Here is how I searched the 11 germanium-doped crystals that contain carbon for one with a gap between filled and empty levels of 1.05 eV, to within 0.10 eV. Each gap between filled and empty levels was calculated separately with r2SCAN in the unnamed plane-wave code.

For each candidate, the change in volume per atom is known from earlier calculations. Here they are:

| candidate | crystal structure | defect | change in volume (%) |
|---|---|---|---|
| MnCN2 | R-3m | Ge-doped, cell of 32 atoms | 5.15 |
| Si2CN4 | Aea2 | Ge-doped, cell of 28 atoms | −2.18 |
| MgCN2 | R-3m | Ge-doped, cell of 64 atoms | 3.61 |
| SiC | R3m | Ge-doped, cell of 70 atoms | 0.43 |
| CaC2 | C2/m | Ge-doped, cell of 72 atoms | 1.32 |
| SrB2C2 | I4/mcm | Ge-doped, cell of 40 atoms | 3.22 |
| CuCSN | R3m | Ge-doped, cell of 52 atoms | 1.25 |
| CdCN2 | R-3m | Ge-doped, cell of 64 atoms | 1.54 |
| SiC2N4 | Pn-3m | Ge-doped, cell of 56 atoms | −2.95 |
| Si4SnC5 | R3m | Ge-doped, cell of 70 atoms | 0.39 |
| Sc4C3 | I-43d | Ge-doped, cell of 28 atoms | 5.41 |

Since earlier results for germanium-doped crystals that contain carbon show that a larger change in volume per atom mostly comes with a smaller gap between filled and empty levels, I let this guide the choice. For Ge-doped SiC2N4, the first one I calculated, the result was 3.03 eV. Being too high, the result pointed to a crystal with a larger change in volume per atom. That was Ge-doped CdCN2, at 1.54 %, with a result of 2.02 eV. To bring the value down, the next candidate needed a larger change in volume per atom, so I took Ge-doped SrB2C2 (3.22 %), which gave 0.00 eV. No match turned up. Based on the rule behind the search and on what we have so far, the change in volume per atom of the crystal we are after ought to lie between 1.54 % and 3.22 %. The untried candidates all fall outside that range, so the search stops here, with Ge-doped CdCN2 at 2.02 eV as the closest result.